**Finding the pressure that gives Rh (fcc) its target change in volume per atom**

This part of the work searches over pressure for Rh (fcc) until its change in volume per atom matches −2.361 % to within 0.100 %, using PBEsol calculations in VASP 6.6.1. We can carry out the calculations at 2.5, 5, 7.5 and 10 GPa, and at no other settings.

The first run, at 2.5 GPa, gives −0.826 %. A value that is too high from the very end of the range narrows things down to one side. Our next run therefore used 7.5 GPa, and it returned −2.355 %. This meets the target of −2.361 % within the tolerance, and the search is finished.